# Setting the minimum direct gap of Ge3SnO8 (C2/m) by varying the biaxial strain in the (001) plane

The aim here is to find the biaxial strain in the (001) plane at which the minimum direct gap of Ge3SnO8 (C2/m) comes to 3.149 eV, within 0.020 eV. Each step is a PBE0@PBE calculation run in GPAW. Structural relaxation was carried out earlier with PBE and not repeated for these calculations. Since calculations could be done at -1, -0.5, 0, +0.5 and +1 % only, the question must be answered among these values.

We begin at +0.5 % and obtain 3.257 eV. The value is above the target. With only one point we cannot tell the direction, so we try 0 % as well, which gives 3.342 eV. Fitting a straight line to the last two runs puts the target at about +1.14 %. We take +1 %, as close as we can get, and find 3.161 eV. Since this is within the tolerance of the target value, the search is complete after three runs.